Target mean nearest-neighbour distance of Ti4Si3Ge (P2/m) and the corresponding strain along [001] under uniaxial stress

We require the strain along [001] under uniaxial stress that brings the mean nearest-neighbour distance of Ti4Si3Ge (P2/m) to 2.594 Å (tolerance 0.001 Å). Runs were made with GPAW at the PBEsol level. Runs are limited to -1.6, -0.8, 0, +0.8 and +1.6 %, and no intermediate settings are available.

At 0 % the result is 2.600 Å.

Because stretching a crystal usually moves its atoms apart, a value that is too high points towards -0.8 %. That setting is run next and yields 2.594 Å. That is close enough to the target, and the search stops at this point.